The density of BeS (zinc blende) should reach 2.355 g/cm³, within 0.005 g/cm³. The biaxial strain in the (110) plane needed for this is found by PBEsol calculations in Quantum ESPRESSO. Runs can be made at -1.5, -0.75, 0, +0.75 and +1.5 % and at no other settings.

At 0 %, the first run yields 2.411 g/cm³.

The current value is too high, and stretching a crystal usually lowers its density. The search therefore moves to +1.5 %, which yields 2.357 g/cm³. With the target of 2.355 g/cm³ met within tolerance, no further run is needed. The search took two runs.